Which of 10 crystals that contain nitrogen has a band gap of 2.343 eV, to within 0.100 eV? We calculate the band gap one candidate at a time with r2SCAN in GPAW 26.7.0. The crystal structures were relaxed beforehand with PBEsol.

Below, each candidate is shown with its mean atomic mass, which is known beforehand.

```
candidate      structure  mean atomic mass (u)
AlGa2N3             Imm2                  34.7
GaN          zinc blende                  41.9
Ga2PN              P-4m2                  46.1
PtAsN              P2_13                  94.7
In3As2N             Imm2                  84.7
Hf5GeN8            F-43m                  76.9
Y3Al5N8               Cm                  32.1
AlGa3In2N6            Cm                  45.8
Al2Ga9InN12           Cm                  40.2
ScAl4BN6            P3m1                  20.6
```

Earlier work on crystals that contain nitrogen shows that their band gaps mostly fall as their mean atomic masses grow, so the mean atomic mass of a candidate is a fair guide to its band gap.

First we calculate ScAl4BN6 and obtain 2.742 eV. The result is above the target. Next is AlGa2N3, with a higher mean atomic mass of 34.7 u, which gives 3.104 eV. With AlGa2N3, we moved away from the target, which the rule of thumb did not predict. The mean atomic mass alone does not decide the outcome. The search continues. Since the value is too high, we move to Ga2PN, which has a higher mean atomic mass (46.1 u). The result is 0.000 eV. A linear estimate from the last two results places the target near a mean atomic mass of 37.5 u. The closest remaining candidate is Al2Ga9InN12, with 40.2 u. It gives 2.572 eV. A straight line through the last two points reaches the target at a mean atomic mass near 40.7 u. The best match left is GaN, with a mean atomic mass of 41.9 u, which gives 2.348 eV. This crystal is the one we were looking for.